We want the pressure at which the minimum direct gap of LiPN2 (I-42d) comes to 4.195 eV, give or take 0.020 eV, and we are finding it with PBEsol+D3 in SIESTA. Before these calculations, we relaxed all structures with PBEsol. Runs are only possible at 0, 5, 10, 15 and 20 GPa.

At 0 GPa, the starting point, the result is 4.503 eV. A value that is too high from the very end of the range narrows things down to one side. Our next run therefore used 10 GPa, and it returned 4.316 eV. A straight line through the last two runs reaches the target at about 16.5 GPa. The nearest setting we can use is 15 GPa, which gives 4.231 eV. That step went the right way but not far enough, so we moved on to 20 GPa. It gives 4.149 eV. We have run out of settings to try. 15 GPa and 20 GPa sit next to each other and their results straddle 4.195 eV, but neither is close enough. The better of the two is 15 GPa, giving 4.231 eV. A linear estimate places the target near 17.2 GPa.